The search asks which of 10 crystals that contain magnesium has an effective electron mass of 0.33 mₑ, within 0.02 mₑ. The effective electron mass is calculated with PBEsol in CP2K 2026.2, one candidate at a time.

Values of the band gap for all candidates, taken from earlier calculations, appear in the following table.

```
candidate,band gap (eV)
BaLi2MgP2O8 (P-3m1),4.800
Mg2GeSnS6 (R3),0.781
SrMgO2 (P4/mmm),1.753
Ba2MgTeO6 (Fm-3m),1.955
Y2MgO4 (I4/mmm),3.059
Mg2TiO4 (I-42d),4.111
Sr2MgWO6 (I4/m),3.132
CaMgRh4O8 (F-43m),0.944
MgAlGaO4 (R3m),2.842
MgSiP2 (I-42d),1.466
```

Earlier results for crystals that contain magnesium show that those with a larger band gap mostly have a larger effective electron mass, and this guided the choice of candidates.

Calculating Mg2GeSnS6 first yields an effective electron mass of 0.12 mₑ. That result is too low, so the next candidate is a crystal with a larger band gap: SrMgO2, whose band gap is 1.753 eV. It gives 0.26 mₑ. Drawing a straight line through the two most recent results places the target near a band gap of 2.239 eV. The nearest remaining candidate is Ba2MgTeO6 (1.955 eV), which yields 0.33 mₑ. With this the search ended, since this crystal meets the target of 0.33 mₑ, after three runs in total.